Using PBE in FLEUR, we look for the biaxial strain in the (111) plane that gives CuI (zinc blende) a band gap of 1.02 eV, within 0.01 eV. For this question the available settings are -2, -1, 0, +1 and +2 %, and the answer must be drawn from among them.

A first calculation at 0 % yields 1.06 eV. The value is too high. Since one run alone does not show which way to go, we make a second at +1 %, which gives 1.02 eV. The target of 1.02 eV is thus met within the tolerance, and the search ends.